Goal for LiF (rock salt): find the share of Li replaced by Cs that gives a lattice parameter a of 5.0319 Å, to within 0.1000 Å. Runs are done in UPET at the PET-OMAD-S level. We can set up runs at 0, 25, 50, 75 and 100 % and at no other setting.

Run 1, at 0 %, yields 4.0023 Å. First run used the outermost setting, and the value was too low. That leaves settings on one side only. Next: 25 %, which gives 5.0727 Å. That is within the tolerance of the target, so the search stops here.